So for TaW3Mo3 (Cm), we're looking for the biaxial strain in the (001) plane where the mean nearest-neighbour distance comes out at 2.6352 Å, within 0.0008 Å. The runs are SevenNet-0, done in SevenNet 0.13.0. Runs are possible at -0.5, 0, +0.5 and +1 %. That's the full list.

We start at +0.5 %. That gives 2.6452 Å. Right now we are too high. Here is the physics: stretching a crystal usually moves its atoms apart. That points to 0 %. The result is 2.6414 Å. Put a straight line through those two points. The target sits at roughly -0.82 %. We run -0.5 %, the nearest setting, and get 2.6349 Å. That is within the tolerance. We stop here.

The table below lists every run so far, in order.

| strain (%) | mean nearest-neighbour distance (Å) |
|---|---|
| 0.5 | 2.6452 |
| 0 | 2.6414 |
| -0.5 | 2.6349 |